### Share of Si replaced by Ge required for a given lattice parameter a of Si (diamond)

The aim is to find the share of Si replaced by Ge at which Si (diamond) has a lattice parameter a of 5.456 Å, within 0.020 Å. The lattice parameter a is calculated with PBE in CP2K 2026.2. For this search, runs are limited to 0, 25, 62.5, 87.5 and 100 %.

Run 1 is made at 25 %. Result: 5.535 Å. Since the value is too high and its dependence on the setting is not yet known, a second run is made at 0 %. It gives 5.467 Å. With this result inside the tolerance of the target, the search is complete.